Choosing among crystals that contain tungsten to match a set minimum direct gap

We want to find, among 14 crystals that contain tungsten, one with a minimum direct gap of 1.24 eV, give or take 0.02 eV. Candidates are calculated one after another with LDA in GPAW. The geometries used here come from an earlier relaxation with r2SCAN+D3(BJ).

Below, each candidate is listed with its known mean atomic mass.

```
candidate	structure	mean atomic mass (u)
W3MoTe2Se6	Pmm2	114.71
WMoSe3S	P2_1/m	91.46
W2Mo2Se3S5	Cm	79.73
WMoS4	Cm	68.01
W2Se3S	P3m1	106.11
W4Te3Se5	Cm	126.08
W3MoSeS7	Pm	79.24
WMoTeS3	Pm	83.93
W2SeS3	P2/m	90.47
W2SeS3	P2_1/m	90.47
W4Se7S	R3m	110.02
WSe2	P6_3/mmc	113.93
W2Se3S	C2/m	106.11
W2Se3S	Cm	106.11
```

Previous results for crystals that contain tungsten point to a trend: a higher mean atomic mass mostly comes with a smaller minimum direct gap. The search follows this trend.

Starting with WMoTeS3, the result is 1.49 eV.

This is above the target, so we move to a crystal with a higher mean atomic mass, namely W2Se3S (P3m1) (106.11 u), which gives 1.23 eV.

This is the crystal in question, found after two runs.